Which of 13 crystals that contain cadmium has a maximum zone-centre phonon frequency without LO shift of 148.6 cm⁻¹, within 20.0 cm⁻¹? We calculated the maximum zone-centre phonon frequency without LO shift with MACE-MPA-0 in MACE 0.3.16, one candidate at a time.

We list below the volume per atom of each candidate. The values come from earlier calculations.

```
candidate	structure	volume per atom (Å³)
CdHgTeSe	R3m	33.59
ZnCdTe2	R3m	33.24
Sc2CdO4	spinel	13.30
CdSnO3	R32	13.37
CdSnN2	R3m	16.27
TiCdAg2O4	P-3m1	13.99
Ti2MnCdO6	R3	11.76
Cd5Te4Se	I-4m2	35.41
Sc4ZnCdO8	F-43m	12.77
Ti12TlCd2Sn	P-6m2	17.99
MgCdSe2	P3m1	28.74
Cd4Te3Se	P3m1	35.20
Mg2ZnCdO4	P4mm	11.10
```

The choice of candidates followed a trend from earlier results for crystals that contain cadmium. In these, the maximum zone-centre phonon frequency without LO shift mostly falls as the volume per atom rises.

1. The first calculation, for MgCdSe2, gives 250.9 cm⁻¹.
2. To lower the result, we chose CdHgTeSe, whose volume per atom is larger (33.59 Å³). This gives 141.1 cm⁻¹.

The result is within the tolerance, so the search ends with this crystal after two runs.